Target: a mean nearest-neighbour distance of 2.132 Å for Sr2ZrTiO6 (I4/m), within 0.001 Å. Variable: biaxial strain in the (001) plane. Method: MACE-MPA-0 in MACE. Only the settings -0.75, 0, +0.75 and +1.5 % are accessible to the calculations.

At +1.5 %, the first calculation yields 2.135 Å.

With the result too high, the search turns to the side indicated by physics: stretching a crystal usually moves its atoms apart. Accordingly, 0 % is run next and returns 2.127 Å.

Fitting a straight line to the last two results puts the target near +0.94 %. The run is made at +0.75 %, the nearest available setting, and gives 2.131 Å.

This is within the tolerance of the target, and the search stops after three runs.

The table below lists all runs described above in the order in which they were carried out.

\begin{tabular}{lr}
\hline
strain (\%) & mean nearest-neighbour distance (Å) \\
\hline
1.5 & 2.135 \\
0 & 2.127 \\
0.75 & 2.131 \\
\hline
\end{tabular}